This section looks for a band gap of 1.67 eV among 10 crystals that contain indium, with a tolerance of 0.10 eV. Calculations use G0W0@PBEsol in VASP 6.6.1 and are done one by one. All structures had first been relaxed using r2SCAN. We already have the mean atomic mass for every candidate, as follows.

```
candidate,structure,mean atomic mass (u)
InHO2,Pmn2_1,36.96
AlIn3N4,Pm,53.43
Sc3InO6,Pm,34.57
YInF6,P4/mmm,39.71
CsInS2,I4/mcm,77.96
Hf2InCuO6,R3,63.13
AlInSbAs,Pmm2,84.62
InTlS2,I4/mcm,95.83
AlIn3P4,P-43m,61.92
In4AsP3,Pm,78.39
```

Among crystals that contain indium, earlier results link a higher mean atomic mass to a smaller band gap in most cases. We use this to choose. First candidate: Sc3InO6. Result: 4.17 eV. The result exceeds the target. We move to AlIn3P4, with a higher mean atomic mass of 61.92 u, and get 1.73 eV. This crystal is the one that was looked for.